At which pressure does the density of Hf (hcp) come to 14.34 g/cm³, within 0.03 g/cm³? We answer this with MS2 calculations in GPAW 26.7.0. The workflow supports runs at 0, 1.5, 3, 4.5 and 6 GPa and at no other settings.

To begin with, we calculate at 3 GPa and get 14.02 g/cm³. The value so far is too low. Since pressure raises the density, the next setting to try is 4.5 GPa, which gave 14.19 g/cm³.

A straight line through the last two runs reaches the target at about 5.8 GPa. The nearest available setting is 6 GPa, which gives 14.35 g/cm³. This is close enough to the target of 14.34 g/cm³, and the search ends after three runs.